The band gap of Sc3Ga2N5 (I4/mmm) should reach 0.696 eV, within 0.007 eV. The share of Ga replaced by Al needed for this is found from r2SCAN calculations in the unnamed plane-wave code. Calculations are available only at the following settings: 0, 25, 50, 75 and 100 %.

Starting at 50 %, the value comes out as 0.764 eV. The value is too high. With only one run the direction is unknown, so a second run follows at 75 %, giving 0.729 eV. A linear estimate from the last two runs points to about 99 %. The closest setting available is 100 %, which gives 0.698 eV. This is within the tolerance, which ends the search after three runs.